The task: find the share of Sr replaced by Ba at which Sr6SnPbO2 (P4/mmm) has a density of 6.20 g/cm³, to within 0.03 g/cm³. Each run is an LDA calculation in VASP 6.6.1. The choice is limited to 0, 33.3, 50, 83.3 and 100 %, the only settings at which runs can be made.

The first run, at 0 %, gives 5.71 g/cm³.

The first result, taken at an end of the range, was too low. That leaves settings on one side only, so we go on with 50 %, which yields 6.01 g/cm³.

A straight line through the last two runs reaches the target at about 82 %. The nearest available setting is 83.3 %, which gives 6.22 g/cm³.

The result is within the tolerance, so no more runs are needed. The search took three runs.

The runs described above appear below in the same order as they were made.

```
share replaced (%)	density (g/cm³)
0	5.71
50	6.01
83.3	6.22
```